**HfTi2W3N6 (P3m1): volume per atom against biaxial strain in the (0001) plane**

At which biaxial strain in the (0001) plane does the volume per atom of HfTi2W3N6 (P3m1) reach 10.30 Å³, within 0.03 Å³? Calculations with PBEsol in Quantum ESPRESSO answer this. The settings available for runs are -2, -1, 0, +1 and +2 %, and no others.

At 0 %, the first run yields 10.03 Å³.
So far the result is too low. Since stretching a crystal usually gives it more volume, the next run uses +2 %. The result is 10.32 Å³.
This result meets the target. The search stops after two runs.